### Selection of a crystal by bulk modulus from crystals that contain boron

The target was a bulk modulus of 90 GPa, within 8 GPa, among 10 crystals that contain boron. Each candidate was calculated separately with PBE in GPAW 26.7.0. The following table gives the formation energy of the candidates, as found in earlier calculations.

```
candidate  structure  formation energy (eV/atom)
CaPbB4C4        I422                      -0.002
LaB6           Pm-3m                      -0.557
TaNbB2        P4/mmm                      -0.643
TaB2          P6/mmm                      -0.653
ZrHfB2        P4/mmm                      -0.400
Ga2BP3          P3m1                      -0.173
NbMo2B6         R-3m                      -0.459
Ta2NbB6         R-3m                      -0.686
Ga3BP4         P-43m                      -0.274
Ti2MoB6         R-3m                      -0.840
```

For crystals that contain boron, earlier results showed that the bulk modulus was mostly lower where the formation energy was higher. The search made use of this.

1. The first candidate, TaNbB2, gave a bulk modulus of 245 GPa.
2. A result that high called for a higher formation energy. The next candidate, Ga3BP4, with a formation energy of -0.274 eV/atom, gave 93 GPa.

The result matched the target of 90 GPa within the tolerance, so this crystal was the one sought.